Target: mean nearest-neighbour distance of 2.4660 Å ± 0.0200 Å among 9 crystals of space group Im-3m. Candidates are calculated one by one with PBEsol in VASP. The mean atomic mass is already known for every candidate:

<table>
<tr><th>candidate</th><th>mean atomic mass (u)</th></tr>
<tr><td>AgMo7</td><td>97.4</td></tr>
<tr><td>Al4Co3Ni</td><td>42.9</td></tr>
<tr><td>Cs4BrCl3</td><td>89.7</td></tr>
<tr><td>La3Al4BiO12</td><td>46.3</td></tr>
<tr><td>Li3LaAg4</td><td>73.9</td></tr>
<tr><td>Pt3Sn7</td><td>141.6</td></tr>
<tr><td>Y3ScAg4</td><td>92.9</td></tr>
<tr><td>In7Pt3</td><td>138.9</td></tr>
<tr><td>Al3InNi4</td><td>53.8</td></tr>
</table>

Earlier results for crystals of space group Im-3m show that those with a higher mean atomic mass mostly have a larger mean nearest-neighbour distance. This guides the choice of the next candidate.

1. The first candidate is AgMo7. Its mean nearest-neighbour distance comes out as 2.7185 Å.
2. To bring the value down, Li3LaAg4 is chosen for its lower mean atomic mass (73.9 u). Result: 2.9454 Å.
3. The rule of thumb fails for Li3LaAg4: its result moved away from the target. So mean atomic mass is not the only factor. The search goes on. To bring the value down, Al4Co3Ni is chosen for its lower mean atomic mass (42.9 u). Result: 2.4553 Å.

The result is close enough to 2.4660 Å, and the search ends with this crystal.